# A target maximum zone-centre phonon frequency without LO shift among crystals of three elements

There are 11 crystals of three elements to choose from. We look for one with a maximum zone-centre phonon frequency without LO shift of 618.37 cm⁻¹, within 30.00 cm⁻¹, calculating one candidate at a time with r2SCAN in the unnamed code. Earlier calculations give the mean nearest-neighbour distance of every candidate. These values are collected in the following table.

| candidate | structure | mean nearest-neighbour distance (Å) |
|---|---|---|
| Si3CO8 | C2 | 1.516 |
| In7Sb6As | R3m | 2.795 |
| ZrHfC2 | P4/mmm | 2.338 |
| TaCu3S4 | I-42m | 2.295 |
| Sr2MgS3 | P-3m1 | 2.850 |
| AlNiRh | P3m1 | 2.466 |
| LuBiO4 | C2/c | 2.082 |
| Na3CrF6 | P-31c | 2.016 |
| Fe3PO7 | R3m | 1.739 |
| Ti2AlRu | P4/mmm | 2.678 |
| Al6As5P | P3m1 | 2.434 |

Among crystals of three elements, a larger mean nearest-neighbour distance has in earlier results mostly gone together with a lower maximum zone-centre phonon frequency without LO shift. The search draws on this tendency.

The search starts with AlNiRh. The result is 391.52 cm⁻¹. The result falls short of the target. We therefore turn to LuBiO4, whose mean nearest-neighbour distance of 2.082 Å is smaller. Its value is 642.31 cm⁻¹. This meets the target of 618.37 cm⁻¹ within the tolerance. The crystal sought has been found after two runs.